We determine the biaxial strain in the (001) plane at which the Fermi velocity of MnAu2 (I4/mmm) reaches 7.61 ×10⁵ m/s to within 0.02 ×10⁵ m/s, using PBEsol calculations performed with Elk 10.4.9. The set of settings at which runs were possible comprises 0, +0.8, +1.6 and +2.4 % and no others.

The search starts at 0 % and returns 8.04 ×10⁵ m/s. A result that is too high at the outermost setting leaves only one direction open. The subsequent run therefore used +0.8 %, for which the value was 7.91 ×10⁵ m/s.

A straight line through the last two runs reaches the target at approximately +2.65 %. The nearest available setting, +2.4 %, gives 7.60 ×10⁵ m/s. This falls within the tolerance, and the search is accordingly concluded.